The aim here is to find the pressure at which the lattice parameter a of ZrNb5N6 (R32) reaches 5.2131 Å, within 0.0020 Å. The calculations use PET-OMat-S in UPET. The settings available for the runs were 0, 1.5, 3 and 6 GPa, and no others.

We start at 0 GPa, which gives 5.2317 Å. The value so far is too high. Since pressure usually shortens the lattice parameters, the next setting should lie on the side that corrects this, so we try 1.5 GPa, which gives 5.2229 Å. From the last two runs, a linear estimate gives about 3.2 GPa. We take the nearest available setting, 3 GPa, and obtain 5.2144 Å. That is close enough to the target of 5.2131 Å, and the search stops after three runs.